**Finding the biaxial strain in the (0001) plane at which SiSnC2 (P3m1) attains a target band gap**

To find the biaxial strain in the (0001) plane that gives SiSnC2 (P3m1) a band gap of 1.15 eV within 0.01 eV, I ran a series of PBE calculations with GPAW. I could run the calculations only at the following settings: -1.6, -0.8, 0, +0.8 and +1.6 %.

A first run at 0 % resulted in 1.19 eV.

The result lay above the target, and with only one run the direction was unclear. A run at -1.6 % gave 1.06 eV.

From a straight line through the previous two runs, I estimated about -0.49 %. The nearest setting available was -0.8 %, where the value came out as 1.15 eV.

The result meets the target of 1.15 eV within the tolerance, which ended the search after three runs.